The question here is at which biaxial strain in the (010) plane the mean nearest-neighbour distance of BaAg2GeSe3S (Cm) reaches 2.5051 Å, within 0.0005 Å. Calculations with PET-MAD-S 1.6 in UPET answer it. One thing to be aware of is that the setting cannot be varied freely. Runs are possible at -1.5, -0.75, 0, +0.75 and +1.5 % and at no other values.

The first run, at 0 %, gives 2.5082 Å. The current result is too high, and stretching a crystal usually moves its atoms apart. Putting those two together, the next setting to try was -1.5 %. It gave 2.5020 Å.

From the last two runs, a linear estimate gives about -0.75 %. Taking the nearest available setting, -0.75 %, the result is 2.5049 Å. This result is within the tolerance, which ends the search.